For Pd (fcc), the aim is to find the share of Pd replaced by Pt at which the density comes to 14.285 g/cm³ within 0.500 g/cm³. Calculations with PBEsol, carried out in Quantum ESPRESSO 7.5, settle the matter. Runs are possible at no settings other than 0, 25, 50, 75 and 100 %, so the question can be answered only to within the spacing of this set.

Starting at 75 %, one obtains 19.349 g/cm³.

The value is above the target, and a single run leaves open which way to go. A further run is therefore made at 100 %, with the result 21.632 g/cm³.

Drawing a straight line through the last two points, one expects the target near 20 %. The run at 25 %, the nearest setting to this, yields 14.576 g/cm³.

This meets the target 14.285 g/cm³ within the tolerance, which concludes the search after three runs.